The question for TaNbO4 (Cmmm) is which pressure puts its volume per atom at 11.469 Å³, allowing 0.030 Å³ either way. We find out with PBE calculations in VASP. The settings available for the runs were 0, 4, 8 and 12 GPa, and no others.

Our first run is at 0 GPa, and it comes out at 11.999 Å³.

The value so far is too high. Since pressure lowers the volume per atom, the next setting should lie on the side that corrects this, so we try 8 GPa, which gives 11.635 Å³.

From the last two runs, a linear estimate gives about 11.6 GPa. We take the nearest available setting, 12 GPa, and obtain 11.473 Å³.

With this result inside the tolerance, we can stop the search.